We search 9 crystals that contain indium for a Young's modulus of 105 GPa, within 4 GPa. Each candidate needs its own calculation. These use PET-OMAD-S in UPET. We start from known values. The table shows the mean nearest-neighbour distance of each candidate, taken from earlier calculations.

```
candidate         structure  mean nearest-neighbour distance (Å)
Ca4In4SbAs3             R3m                                 2.86
HfInAu         half-Heusler                                 2.77
LiIn3            Cu3Au type                                 3.16
InBO3                  R-3c                                 1.54
Ga3InTl4Se8           P-42m                                 2.66
Al3InP4               P-4m2                                 2.39
Al2Ga3InP6               Cm                                 2.37
Li2In4Bi2Se3S            C2                                 2.58
InCu3Rh2O6             C2/m                                 1.89
```

We know something about crystals that contain indium from earlier results. When their mean nearest-neighbour distance rises, their Young's modulus mostly falls. So a candidate with a larger mean nearest-neighbour distance likely has a lower Young's modulus.

The first candidate is LiIn3. Its Young's modulus comes out as 38 GPa.

The last result is too low. We therefore try Ga3InTl4Se8, whose mean nearest-neighbour distance of 2.66 Å is smaller. This gives 37 GPa.

Ga3InTl4Se8 did not behave as the rule of thumb predicts. Its result moved away from the target. The mean nearest-neighbour distance is only a rough guide. We go on. We are below the target. Next is InCu3Rh2O6, with a smaller mean nearest-neighbour distance of 1.89 Å. Its result is 106 GPa.

The value agrees with 105 GPa within the tolerance. So this crystal is the one we wanted.